This memo reports a search for the biaxial strain in the (100) plane at which AlGa2InP4 (Amm2) has a mean nearest-neighbour distance of 2.390 Å, to within 0.003 Å. All runs use MACE-MPA-0 in MACE. Only the following settings can be checked: -3, -2, -1 and 0 %.

Run 1 was made at 0 % and gave 2.408 Å. So far the value is too high, and stretching a crystal usually moves its atoms apart. On that basis -2 % is next. Outcome: 2.383 Å. On a linear estimate the target lies at about -1.4 %. Running at the nearest available setting, -1 %, yields 2.396 Å. No available setting meets the target. Neighbours -2 % and -1 % bracket 2.390 Å, yet both miss the tolerance. Closest: -1 %, at 2.396 Å. Linear interpolation puts the target at about -1.5 %.

All runs described above are listed below in the order they were made.

| strain (%) | mean nearest-neighbour distance (Å) |
|---|---|
| 0 | 2.408 |
| -2 | 2.383 |
| -1 | 2.396 |